Among 9 crystals of two elements, we look for one with an effective hole mass of 0.240 mₑ, within 0.050 mₑ, calculating the effective hole mass with HLE17 in VASP 6.6.1 for one candidate at a time. Structural relaxation was carried out separately, with HSE06+D3, ahead of these calculations. The following table collects the minimum direct gap for each candidate, as obtained in earlier calculations.

| candidate | minimum direct gap (eV) |
|---|---|
| HgBr (I4/mmm) | 2.854 |
| HfSe2 (CdI2 type) | 1.605 |
| MoSe2 (R3m) | 1.430 |
| HgF (I4/mmm) | 2.772 |
| HgCl (I4/mmm) | 3.279 |
| GaSe (R3m) | 1.502 |
| Bi2Te3 (R3m) | 0.712 |
| HgI (I4/mmm) | 2.138 |
| Bi2Te3 (R-3m) | 0.788 |

For crystals of two elements, earlier results indicate that the effective hole mass is mostly larger where the minimum direct gap is larger. We rely on this when choosing candidates.

We begin with MoSe2, whose effective hole mass comes out at 1.125 mₑ. Being above the target, this calls for a candidate with a smaller minimum direct gap. Bi2Te3 (R-3m), at 0.788 eV, gives 0.200 mₑ. This is within the tolerance of the target value, so this crystal is the one we were looking for, found after two runs.